A target band gap among crystals that contain silicon

The aim is to find, among 9 crystals that contain silicon, a crystal whose band gap comes to 6.58 eV within 0.20 eV. The band gap of one candidate at a time is calculated with PBE in Quantum ESPRESSO 7.5. The crystal structures used here had already been relaxed with PBEsol before these calculations were run. For every candidate, the mean atomic mass is known in advance and is listed in the following table.

\begin{tabular}{lrr}
\hline
candidate & structure & mean atomic mass (u) \\
\hline
Ta4Si3Ge & Pmmm & 110.09 \\
SiC2O6 & C222 & 16.46 \\
NiPdSi2 & Pmn2\_1 & 55.32 \\
La2ZnSiO6 & P4/mmm & 46.73 \\
Hf2SiSnO8 & Pm & 52.65 \\
Zr2SiGeO8 & P-4m2 & 34.26 \\
Ni2PtRuSi4 & Pm & 65.73 \\
Mg3ZnSi4O12 & C2 & 22.13 \\
SiGeSnPbO8 & P2 & 46.22 \\
\hline
\end{tabular}

The choice of candidates followed a trend seen in earlier results for crystals that contain silicon, where a higher mean atomic mass mostly comes with a smaller band gap.

Calculating SiGeSnPbO8 first yields a band gap of 0.95 eV. Since the value lies below the target, the search moves to a lower mean atomic mass and takes SiC2O6 (16.46 u), which yields 6.63 eV. That result matches the target of 6.58 eV, so this crystal is the one that was sought.